This search looks for the biaxial strain in the (001) plane that brings the volume per atom of CdPbS2O6 (Pm) to 13.70 Å³, to within 0.02 Å³, using PET-OMAD-S in UPET 0.3.1. Runs are available at -0.75, 0, +0.75 and +1.5 % and at no other settings.

A first calculation at 0 % yields 13.45 Å³.

So far the result is too low. Physics offers a guide here: stretching a crystal usually gives it more volume. Following that hint, the next run uses +1.5 % and yields 13.71 Å³.

That is within the tolerance, so the search ends there, after two runs.

An interpolation between the runs puts the point of exactly 13.70 Å³ at roughly +1.442 %.